For GaBN2 (Aem2), we need the pressure at which its band gap comes to 2.563 eV within 0.002 eV. We find it with rev-vdW-DF2 runs in Quantum ESPRESSO. Any run has to use one of 0, 1, 2 and 4 GPa.

The first run, at 0 GPa, gives 2.569 eV. Because the first run already sat at one end of the range and came out too high, the search can only move to one side. With 2 GPa, the result is 2.562 eV. Since this falls within the tolerance, no further run is needed. For exactly 2.563 eV, interpolation between runs suggests about 1.71 GPa.